**A screen of crystals with the half-Heusler structure for a chosen minimum optical phonon frequency**

Which of 12 crystals with the half-Heusler structure has a minimum optical phonon frequency of 100 cm⁻¹, within 5 cm⁻¹? The minimum optical phonon frequency is calculated for one candidate at a time with PET-OMat-S in UPET 0.3.1.

The bulk modulus of each candidate is known from earlier calculations and is listed in the following table.

| candidate | bulk modulus (GPa) |
|---|---|
| CdCuSb | 70 |
| CoRuSi | 166 |
| NbNiSi | 181 |
| PtIrGe | 200 |
| VFeP | 205 |
| ScPdSb | 102 |
| LiMgSb | 41 |
| TaAlPt | 165 |
| PdRuGe | 171 |
| HfNiSn | 132 |
| HfPtSi | 178 |
| TaIrGe | 203 |

Earlier results for crystals with the half-Heusler structure show a tendency for the minimum optical phonon frequency to be higher when the bulk modulus is higher. This is used to guide the selection.

The first candidate is HfNiSn, with a minimum optical phonon frequency of 167 cm⁻¹.

Because this is too high, the search moves to CdCuSb, a crystal with a lower bulk modulus of 70 GPa. Its result is 98 cm⁻¹.

This crystal matches the target of 100 cm⁻¹ within the tolerance and is the one that was looked for.